Matching a target electron affinity within films with (001) faces

Using PBEsol in GPAW 26.7.0, I calculate the electron affinity of one candidate at a time, looking among 14 films with (001) faces for a value of 4.644 eV within 0.100 eV.

I start from the band gaps of the candidates, which earlier calculations provide:

\begin{tabular}{lrrr}
\hline
candidate & crystal structure & film & band gap (eV) \\
\hline
GaAs(001) & Pa-3 & 3.5 Å & 1.65 \\
RbSO2F(001) & P2\_1/m & 20.4 Å & 4.01 \\
Ti5Se2O8(001) & – & 12 Å, Se at the surface & 0.45 \\
SrS(001) & rock salt & 9.0 Å & 2.44 \\
Na3AsS4(001) & I-43m & 14.0 Å & 1.62 \\
ZrHfO4(001) & P2\_1/c & 10.7 Å & 3.56 \\
K3SbS4(001) & I-43m & 19.2 Å & 2.07 \\
GeO2(001) & rutile & 8.7 Å & 0.58 \\
CaCl2(001) & – & 10 Å, Ca at the surface & 5.06 \\
PbS(001) & rock salt & 5.9 Å & 1.52 \\
ZrTiO4(001) & P2/c & 5.1 Å & 2.66 \\
HfGeO4(001) & P2/c & 7.4 Å & 2.61 \\
PdSeS(001) & P2\_1/c & 5.8 Å & 0.59 \\
Si(001) & diamond & 13.6 Å, H-capped & 0.91 \\
\hline
\end{tabular}

I rely on a trend from earlier results for films with (001) faces: those whose band gap is larger mostly have an electron affinity that is smaller.

First, SrS(001): 2.116 eV. Since the value falls short, I move to a smaller band gap and choose Ti5Se2O8(001) (0.45 eV). The result is 5.750 eV. Fitting a straight line to the last two results gives a band gap of about 1.06 eV. The nearest candidate left is Si(001), at 0.91 eV, which gives 3.987 eV. A linear estimate places the target at about 0.74 eV in band gap. Among the remaining crystals, PdSeS(001) (0.59 eV) is nearest. Its result is 4.672 eV. The result is close enough to 4.644 eV. I take this crystal as the answer.